## Tuning the lattice parameter c of Ti2SN2 (Cmc2_1) by pressure

Goal: a lattice parameter c of 5.255 Å (within 0.020 Å) for Ti2SN2 (Cmc2_1), reached by changing the pressure. Calculations were done with PBEsol in VASP. The possible settings were 0, 2, 4 and 8 GPa, and runs were restricted to these.

The first run, at 0 GPa, gave 5.298 Å.

Because pressure usually shortens the lattice parameters and the last result was too high, the next setting followed directly: 2 GPa. Its run gave 5.218 Å. Neither 0 GPa nor 2 GPa gave a result within the tolerance, although 5.255 Å lay between their results and no setting exists between them. The nearer one was 2 GPa, at 5.218 Å. Interpolating linearly gave roughly 1.1 GPa for the target.